### A target maximum zone-centre phonon frequency without LO shift in crystals of space group P4/mmm

Take 11 crystals of space group P4/mmm. We're looking for a maximum zone-centre phonon frequency without LO shift of 233.64 cm⁻¹, to within 10.00 cm⁻¹. We compute one candidate at a time, with PET-OMat-S in UPET 0.3.1. Each candidate has a known mean nearest-neighbour distance from earlier calculations. They are listed below.

| candidate | mean nearest-neighbour distance (Å) |
|---|---|
| FeNiIr2 | 2.6121 |
| FeAgPd6 | 2.7351 |
| Sr2NbSbO6 | 2.2351 |
| Al4CoPtRu2 | 2.5618 |
| CsHg4As3 | 2.9458 |
| NiPd2Sn | 2.7887 |
| TiMoN2 | 2.1386 |
| KGdMo2O6 | 2.1673 |
| MgCuPBr | 2.5878 |
| MnCo3 | 2.4509 |
| Mn2CoNi | 2.4926 |

Earlier results for crystals of space group P4/mmm show a pattern. Those with a larger mean nearest-neighbour distance mostly have a lower maximum zone-centre phonon frequency without LO shift. We use that to pick the next candidate.

First candidate: KGdMo2O6. Result: 695.03 cm⁻¹. Too high. So next we want a larger mean nearest-neighbour distance. That's NiPd2Sn, at 2.7887 Å. It gives 207.87 cm⁻¹. Linear estimate: a mean nearest-neighbour distance of about 2.7558 Å. Closest remaining: FeAgPd6, at 2.7351 Å. Value: 210.16 cm⁻¹. Below target. Next is FeNiIr2, whose mean nearest-neighbour distance is smaller, at 2.6121 Å. We get 240.20 cm⁻¹. That is within the tolerance of the target. So we have found it, after four runs.